## Target Young's modulus among crystals of space group P-3m1

Which of 14 crystals of space group P-3m1 has a Young's modulus of 42 GPa, within 10 GPa? Candidates were calculated one at a time with PET-MAD-S 1.6+D3(BJ) in UPET. Earlier calculations had already given the volume per atom of every candidate. These values are listed below.

| candidate | volume per atom (Å³) |
|---|---|
| In2SeS | 27.8 |
| Rb4TiPtBr12 | 31.3 |
| Hf2Se3S | 24.4 |
| YIn2N3 | 13.0 |
| MgZn3I8 | 32.0 |
| Ca2NF | 15.3 |
| Sc2AlN3 | 10.1 |
| Ga4Te3Se | 28.7 |
| Sc2InN3 | 11.6 |
| YSc2N3 | 12.2 |
| Ga2SeS | 22.9 |
| TiSn2Se2S4 | 22.8 |
| Cs3Cd2PbF9 | 19.0 |
| YSc2F9 | 17.6 |

Among crystals of space group P-3m1, earlier results had shown that the Young's modulus was mostly lower where the volume per atom was larger. The candidates were picked with this in mind. The calculation for Rb4TiPtBr12, taken first, gave 17 GPa. This was too low, so a crystal with a smaller volume per atom came next: Ga4Te3Se, whose volume per atom was 28.7 Å³. It gave 43 GPa. This crystal met the target within the tolerance, so the search ended here.